Among 13 crystals of space group P1 that contain oxygen, we seek a band gap of 3.678 eV, allowing a deviation of 0.100 eV. Calculations with PBEsol in GPAW proceed one candidate at a time.

For each candidate, the formation energy is already known from previous calculations. The table collects these values.

| candidate | formation energy (eV/atom) |
|---|---|
| Ge2SnS5O | −0.477 |
| Mg2WMoH4O10 | −1.965 |
| Ti3GeN4O2 | −1.504 |
| Mg3ZnCd4O8 | −1.663 |
| LuYSiGeO7 | −2.936 |
| Si2SnS5O | −0.793 |
| ZrTi3O8 | −3.186 |
| Mg4Si2GeSnO12 | −2.418 |
| Ba4SiGe3O12 | −2.477 |
| Ba4Si3GeO12 | −2.810 |
| KBa2Na3Sn2O8 | −1.845 |
| HfSiCO6 | −2.364 |
| Sc2TaNbO8 | −3.202 |

The choice of the next candidate follows a trend seen in earlier results for crystals of space group P1 that contain oxygen: a higher formation energy mostly comes with a smaller band gap.

For Ba4Si3GeO12, our first candidate, the calculation yields 4.186 eV. Since the result exceeds the target, the next candidate has a higher formation energy. We take Ba4SiGe3O12 (−2.477 eV/atom) and find 3.711 eV. With this crystal the search reaches its goal. It takes two runs in all.